**Search among crystals of four elements for a crystal with the wanted minimum direct gap**

This search goes through 10 crystals of four elements one at a time, calculating the minimum direct gap with LDA in CP2K, until one reaches 2.3 eV within 0.1 eV. These runs used structures relaxed previously with PBEsol. Known values of mean atomic mass for all candidates:

```
candidate   structure  mean atomic mass (u)
Sc2GaIn3N6         Cm                 49.01
ScAl3Ga2N6       P3m1                 29.12
Y2Sc2InN5        C2/m                 45.26
Sc3GaInN5        I4mm                 38.94
AlInAsP           R3m                 61.92
AlB2BiO6           C2                 35.36
Cs2InAgF6       Fm-3m                 60.25
Pb5TeSeS3         R3m                133.88
YAl3Ga2N6        P3m1                 32.78
ScGa4BN6         P3m1                 34.89
```

The choice is steered by earlier results for crystals of four elements, in which mean atomic mass and minimum direct gap mostly move in opposite directions, a higher mean atomic mass going with a smaller minimum direct gap.

The first candidate is AlInAsP, and its minimum direct gap comes out as 0.7 eV. Below target, hence a candidate with a lower mean atomic mass: ScAl3Ga2N6, with 29.12 u, giving 2.9 eV. By a linear estimate the target sits at a mean atomic mass of about 38.07 u, so the next candidate is Sc3GaInN5, with 38.94 u, the nearest of those left. Result: 0.4 eV. The last two results, joined by a straight line, point to a mean atomic mass of about 31.48 u. Running YAl3Ga2N6 (32.78 u), the nearest remaining, gives 2.3 eV. That matches the target of 2.3 eV. Search closed after four runs.